We search among 12 crystals that contain indium for one with a Young's modulus of 75 GPa within 3 GPa, computing one candidate after the other with PET-MAD-S 1.6 in UPET 0.3.1.

We start from the volume per atom of the candidates, which earlier calculations provide and the following table shows.

| candidate | structure | volume per atom (Å³) |
|---|---|---|
| GaIn5Sb3P3 | Pm | 29.090 |
| Ca2InAgSe4 | I-42m | 31.614 |
| Al3In4As7 | C2 | 25.881 |
| Al2GaInSb4 | P3m1 | 30.682 |
| Ga3In2As3N2 | C2 | 19.330 |
| Lu3InN4 | C2/m | 12.989 |
| InCuSeS | P3m1 | 23.013 |
| Al4In2As5P | Pm | 24.199 |
| Al3In2SbAs4 | R3m | 26.319 |
| AlIn3SbAsP2 | Ima2 | 27.177 |
| InN | NiAs type | 12.939 |
| In7Sb2As4P | R3m | 29.760 |

Among crystals that contain indium, a larger volume per atom mostly goes with a lower Young's modulus, according to earlier results. This guides our choice of candidates. The search begins with In7Sb2As4P and obtains 62 GPa. Since the value is too low, we choose GaIn5Sb3P3, with a smaller volume per atom of 29.090 Å³, and obtain 66 GPa. The result falls short of the target. Next comes Al3In2SbAs4, whose volume per atom is smaller at 26.319 Å³, and it yields 77 GPa. This meets the target 75 GPa, so this crystal is the one we look for. The search ends after three runs.